Among 12 crystals that contain aluminium, we look for one that reaches a band gap of 5.02 eV, within 0.08 eV, calculating each candidate with r2SCAN in GPAW 26.7.0. For each candidate, the mean nearest-neighbour distance is already known from earlier calculations:

| candidate | structure | mean nearest-neighbour distance (Å) |
|---|---|---|
| Al2InSbAs2 | I-4m2 | 2.547 |
| Al2SbP | P-4m2 | 2.478 |
| AlP | zinc blende | 2.373 |
| Al6SbAs5 | P3m1 | 2.474 |
| Al3CuAs2Se2 | P-4m2 | 2.435 |
| MgAlIr2 | Heusler | 2.627 |
| Al2BSbAs2 | I-4m2 | 2.367 |
| Al2InAsP2 | I-4m2 | 2.428 |
| Al2BN3 | P6_3mc | 1.719 |
| AlAu | CsCl type | 2.761 |
| Al2BiSb | R3m | 2.695 |
| AlCu3 | Cu3Au type | 2.580 |

The choice follows a trend from earlier results for crystals that contain aluminium: those with a larger mean nearest-neighbour distance mostly have a smaller band gap.

We begin with Al2BiSb and obtain 0.90 eV. A smaller mean nearest-neighbour distance should raise the value, so we try Al2BN3 (1.719 Å) and find 4.99 eV. With this result, the search has found the crystal it needs.